### Search over shear strain between [001] and [100] for a chosen band gap of Pb5Te4S (I4/mmm)

For Pb5Te4S (I4/mmm), the shear strain between [001] and [100] is sought at which the band gap comes to 0.352 eV (within 0.008 eV). Calculations with PBE in VASP 6.6.1 were used for this. Runs can only be performed at the following settings: 0, +1.12, +2.25 and +3.38 %.

Starting at 0 %, the result is 0.500 eV.
A result that is too high at the edge of the range leaves only one direction open. Accordingly, +1.12 % was chosen next, giving 0.451 eV.
A linear estimate from the last two runs puts the target at about +3.4 %. The closest setting available, +3.38 %, was used and gives 0.348 eV.
With this, the tolerance is satisfied and the search was stopped.